Picking from crystals of space group Cmmm by effective electron mass

The aim is a crystal with an effective electron mass of 0.43 mₑ, within 0.01 mₑ, chosen from 11 crystals of space group Cmmm. Candidates are calculated one by one with PBEsol in CP2K.

For each candidate the minimum direct gap is already available from earlier calculations. I list them here.

\begin{tabular}{lr}
\hline
candidate & minimum direct gap (eV) \\
\hline
NbInO4 & 1.912 \\
YNbO4 & 2.362 \\
NbAsO4 & 0.719 \\
Ca2I2O & 2.084 \\
NaLiTa2O6 & 2.858 \\
ZrTeO4 & 1.738 \\
Mg7ZnSe8 & 0.946 \\
Si2GeSnO8 & 2.317 \\
TiTeO4 & 0.930 \\
HfSiGe2O8 & 1.970 \\
Sr3HfTi2O9 & 2.480 \\
\hline
\end{tabular}

Within crystals of space group Cmmm, earlier results point to a trend: the minimum direct gap and the effective electron mass mostly increase together. I choose the next candidate with this in mind. The first candidate is Si2GeSnO8. It gives 0.29 mₑ. Too low, then. I move to NaLiTa2O6, whose minimum direct gap is larger at 2.858 eV, and get 0.42 mₑ. That is within the tolerance, so this is the crystal I was looking for.